Goal: among 11 crystals that contain sodium, find one with a Debye temperature of 350 K, within 10 K. Debye temperature is calculated one candidate at a time with SevenNet-l3i5 in SevenNet 0.13.0.

Earlier calculations supply volume per atom for all candidates, listed below.

| candidate | structure | volume per atom (Å³) |
|---|---|---|
| Na2TaSbO6 | R-3 | 12.0 |
| NaLaTiO4 | I4mm | 13.2 |
| Na4SiGeO6 | Cm | 13.9 |
| Na2SrCdSb2 | Pmc2_1 | 30.1 |
| NaBeAs | P6_3/mmc | 19.1 |
| Ba6Na2BiSbO12 | R-3 | 17.6 |
| NaSr2AuO4 | P4/mmm | 15.5 |
| NaAgO | P4/mmm | 16.0 |
| NaAuO | Cmme | 19.6 |
| NaNb2BiO6 | Fm-3m | 13.3 |
| Na4SiGeS5O | Cm | 23.4 |

Earlier results for crystals that contain sodium show that a larger volume per atom mostly comes with a lower Debye temperature. This guides the choice of candidate.

Starting with Na4SiGeS5O, the Debye temperature comes out as 256 K.

The result is below target, so NaBeAs, with a smaller volume per atom of 19.1 Å³, is next. It gives 348 K.

The result is close enough to 350 K, so this crystal is the one. Search finished.